We want to find the pressure at which NaBr (rock salt) has a change in volume per atom of -17.7 %, give or take 0.7 %. To find it, we run PBE calculations in Quantum ESPRESSO 7.5. The available settings are limited to 2, 4, 6 and 8 GPa.

Our first try is at 8 GPa, which gives -21.1 %. The first run already used a setting at one end of the range, and its result came out too low. That leaves only the settings on one side, so the next run uses 6 GPa, which gives -17.8 %. The result falls within the tolerance, so the search is finished after two runs.